# Selecting one of the crystals of space group R3m that contain chlorine by its minimum direct gap

In this exercise, the minimum direct gap of 8 crystals of space group R3m that contain chlorine is calculated candidate by candidate with LDA in GPAW, until one is found at 1.13 eV within 0.09 eV. The structures on which these results rest had been relaxed with PBE+D3(BJ) beforehand.

The mean atomic mass of each candidate is already known and is listed below.

| candidate | mean atomic mass (u) |
|---|---|
| LiGaNCl | 31.5 |
| LiInNCl | 42.8 |
| In2PCl | 74.0 |
| LiYNCl | 36.3 |
| LiInPCl | 47.0 |
| LiAlNCl | 20.8 |
| AuBiAsCl | 129.1 |
| AgAuCl2O8 | 42.0 |

Since earlier results for crystals of space group R3m that contain chlorine show that a higher mean atomic mass mostly accompanies a smaller minimum direct gap, we let the mean atomic mass guide the choice.

The search starts at LiGaNCl, whose calculated minimum direct gap is 2.26 eV. Too high a value calls for a higher mean atomic mass. The next candidate is In2PCl, at 74.0 u, and it yields 1.13 eV. This meets the requirement, and the search is complete after two runs.